This part of the data set records a search for the biaxial strain in the (0001) plane that brings the volume per atom of HfN (NiAs type) to 11.489 Å³, to within 0.030 Å³, using calculations with PBE in VASP 6.6.1. Because runs are possible only at -3, -2, -1 and 0 %, any setting outside this list lies beyond what the data set can address.

Starting at 0 %, the value obtained is 11.681 Å³. The result up to here was too high. Given that stretching a crystal usually gives it more volume, the appropriate next setting was −2 %, and it gave 11.333 Å³.

A straight line through the last two runs reaches the target at about −1.1 %. The nearest available setting is −1 %, and the run there gives 11.502 Å³. At −1 % the calculation gives 11.502 Å³, close enough to 11.489 Å³, and the search ends after three runs.